At which biaxial strain in the (001) plane does the band gap of AlGa7Sb8 (Pmm2) reach 0.249 eV, within 0.010 eV? Calculations with LDA in CP2K 2026.2 answer this. Only a discrete set of settings can be examined here, namely -2.4, -1.6, -0.8 and 0 %.

The search starts at 0 %, where the calculation gives 0.218 eV. A value that is too low at the very edge of the range leaves only one side to search. Of the settings on that side, -1.6 % comes next. It gives 0.287 eV.

A straight line through the last two runs reaches the target at about -0.72 %. The nearest setting available is -0.8 %, which gives 0.266 eV. Between the results for -0.8 % and 0 %, which are neighbours among the available settings, lies the target of 0.249 eV. Neither result falls within the tolerance, so no setting satisfies the search. The nearer is -0.8 %, giving 0.266 eV, and a straight line between the two results would reach the target at about -0.52 %.